Setting the minimum direct gap of NaNO2 (Imm2) by shear strain between [001] and [100]

This search uses PBE in Quantum ESPRESSO 7.5 to find out at which shear strain between [001] and [100] the minimum direct gap of NaNO2 (Imm2) comes to 2.593 eV, within 0.004 eV. Structure relaxation was done separately, with PBEsol, ahead of the calculations reported here. Runs can be done only at 0, +1.5, +3 and +4.5 %, and at no other settings.

First up is 0 %, giving 2.617 eV.

Run one used an extreme setting, and its value was too high. That leaves settings on one side only, and +3 % comes next, giving 2.559 eV.

Drawing a straight line through the last two results puts the target near +1.2 %. We run the nearest available setting, +1.5 %, and get 2.592 eV.

This is close enough to 2.593 eV, and the search ends.